This search concerns ScNbPS2 (R3m): which biaxial strain in the (0001) plane brings its volume per atom to 19.456 Å³, within 0.020 Å³? Each run is a calculation with optB88-vdW in CP2K 2026.2. The available settings are limited to -1.5, -1, -0.5 and 0 %, and no runs can be made at other values.

The first run, at −0.5 %, gives 19.568 Å³. As stretching a crystal usually gives it more volume, and the present result is too high, the setting −1.5 % lies on the appropriate side. Its run gives 19.312 Å³. By a linear estimate from the last two runs, the target lies near −0.94 %. The closest available setting, −1 %, gives 19.442 Å³. This is within the tolerance, and the search ends here.